## A beginner's guide to choosing among films that contain arsenic by band gap

Using PBEsol in GPAW, we calculate the band gap of one candidate at a time, looking among 10 films that contain arsenic for one that gives 1.81 eV within 0.06 eV.

The following table collects the mean nearest-neighbour distance of each candidate from earlier calculations.

| candidate | crystal structure | film | mean nearest-neighbour distance (Å) |
|---|---|---|---|
| As3P(10-11) | R-3m | 21.7 Å | 2.4072 |
| Li2AlAuAs2(11-20) | R3m | 8.5 Å | 2.5024 |
| In3SbAs2(100) | – | 8 Å, As at the surface | 2.9269 |
| Ga4InAs5(100) | I-4 | 18.2 Å | 2.4975 |
| Al2GaSb2As(100) | Imm2 | 4.2 Å | 2.4899 |
| AlIn2SbAs2(11-20) | P3m1 | 4.3 Å | 2.5465 |
| Ga3In2As5(100) | C2 | 18.5 Å | 2.5132 |
| Si3GeSn6As2(010) | – | 8 Å, As at the surface | 2.5897 |
| Al4SbAs2P(010) | Cm | 4.1 Å | 2.3914 |
| BaPd2As2(100) | I4/mmm | 6.7 Å | 2.6474 |

When we look at earlier results for films that contain arsenic, a larger mean nearest-neighbour distance tends to go with a smaller band gap. That gives us a sensible way to choose.

Our first calculation is for Al2GaSb2As(100), with a result of 1.45 eV.

The result is below the target. Following the rule of thumb, we move to a smaller mean nearest-neighbour distance and choose As3P(10-11) (2.4072 Å), which gives 0.00 eV.

The result for As3P(10-11) moved away from the target, against the rule of thumb. So the mean nearest-neighbour distance is not all that counts, and we go on with the search. Since the value falls short, we look for a smaller mean nearest-neighbour distance. Al4SbAs2P(010) has 2.3914 Å, and its result is 1.79 eV.

We are now close enough to the target of 1.81 eV, and this crystal is the one we wanted.